# Search for a target bulk modulus among crystals that contain carbon

Among 12 crystals that contain carbon, we seek one with a bulk modulus of 124.66 GPa within 7.00 GPa. The bulk modulus is calculated for one candidate at a time with PET-OMAD-S in UPET.

Earlier calculations provide the volume per atom for every candidate, as summarised in the following table.

| candidate | structure | volume per atom (Å³) |
|---|---|---|
| Ta4MoC5 | C2/m | 10.812 |
| Ti3GaC2 | P6_3/mmc | 12.221 |
| Mg3B5C | Amm2 | 9.076 |
| TiTaC2 | P4/mmm | 10.438 |
| Ti4HgPbC2 | P-6m2 | 14.778 |
| Al4SiC2 | R-3m | 14.048 |
| Si4Ge3Pb2C3 | P3m1 | 18.187 |
| Hf2TiC3 | P-3m1 | 11.478 |
| Ta6SiC5 | C2/m | 11.872 |
| ZrTiC2 | C2/m | 11.356 |
| SiGeSnPb2C3 | P1 | 17.916 |
| Ti2Ta2VC5 | R-3m | 10.078 |

The choice of the next candidate is informed by earlier results for crystals that contain carbon, in which the bulk modulus tends to be lower where the volume per atom is larger.

1. The first candidate is ZrTiC2, with a calculated bulk modulus of 227.05 GPa.
2. With the result too high, Ti4HgPbC2 is selected for its larger volume per atom (14.778 Å³). Its calculated value is 128.09 GPa.

Accordingly, this is the crystal in question, and the search ends here.